Using vdW-DF-cx in SIESTA 5.4.2, we went through 14 crystals that contain ruthenium one candidate at a time, looking for one with a density of states near the Fermi level of 0.403 states/eV per atom, within 0.030 states/eV per atom. Structural relaxation was carried out separately, with r2SCAN, ahead of these calculations. For guidance we list the known mean atomic mass of each candidate:

| candidate | mean atomic mass (u) |
|---|---|
| VRu (Imma) | 76 |
| NiRuGe2 (Pmc2_1) | 76 |
| Ni3RuSiGe3 (Pm) | 65 |
| TiNbAl3IrRu4 (Amm2) | 82 |
| RuW (Imma) | 142 |
| RuMo (C2) | 99 |
| TaNb4Ru5 (P2/m) | 106 |
| CoNiRuSi6 (P3m1) | 43 |
| Sc2FeRuO6 (R3) | 34 |
| FeRuBi2O6 (R3) | 67 |
| RuWN (P4/nmm) | 100 |
| TiRuCN (P6_3mc) | 44 |
| IrRu3 (P-3m1) | 124 |
| Al5Ru (Pmmm) | 39 |

In earlier results for crystals that contain ruthenium, candidates with a higher mean atomic mass mostly also had a higher density of states near the Fermi level, so we let the mean atomic mass steer the search.

We begin with NiRuGe2, whose density of states near the Fermi level comes out at 0.284 states/eV per atom. To bring the result up, we pick a crystal with a higher mean atomic mass, namely RuMo (99 u), and obtain 0.974 states/eV per atom. From a linear estimate based on the last two results, the target corresponds to a mean atomic mass near 80 u. The closest remaining candidate is TiNbAl3IrRu4 (82 u), which yields 0.389 states/eV per atom. This meets the target of 0.403 states/eV per atom within the tolerance, so the search ends with this crystal.